Screening of crystals of space group I4mm for a target mean nearest-neighbour distance

One of 11 crystals of space group I4mm is to be identified whose mean nearest-neighbour distance comes to 1.69 Å, within 0.03 Å. The candidates are calculated in turn with PBEsol in VASP. The following table lists the candidates together with the mean atomic mass of each, already known.

| candidate | mean atomic mass (u) |
|---|---|
| Fe2Co2NiPt3 | 109.19 |
| SrTi2PbO6 | 48.65 |
| RbKMnF4 | 36.50 |
| TiNbAl2Ru | 59.16 |
| CaCuSnO4 | 40.90 |
| In2Ag3Sn2 | 112.95 |
| CaVPbO4 | 51.75 |
| ZrHfAl6 | 53.95 |
| BaHfFeO4 | 62.24 |
| Cr3MoO12 | 27.75 |
| Mg5TeSe2S2 | 47.12 |

For crystals of space group I4mm, previous calculations indicate that the mean nearest-neighbour distance is mostly larger where the mean atomic mass is higher. The candidates are selected on this basis.

1. For RbKMnF4, the first candidate, the calculation gives 2.26 Å.
2. Since the value is too high, the search moves to a lower mean atomic mass and takes Cr3MoO12 (27.75 u), which yields 1.69 Å.

Since this crystal matches the target of 1.69 Å, the search concludes with it.